The study seeks the pressure at which PtS (P4_2/mmc) has a band gap of 1.01 eV, within 0.02 eV. We run G0W0@PBE in ABINIT 10.8.3 to find it. A relaxation with PBEsol precedes these calculations and fixes the structures. Runs are available at 0, 2.5, 5, 7.5 and 10 GPa and at no other setting.

A first calculation at 0 GPa gives 1.11 eV.
With the first run at an end setting already too high, the search continues in the one direction left open. It tries 5 GPa and obtains 0.92 eV.
The linear estimate from the last two runs points to about 2.6 GPa, so we run at 2.5 GPa, the closest available setting. It yields 1.01 eV.
This falls inside the tolerance, and no further run is needed.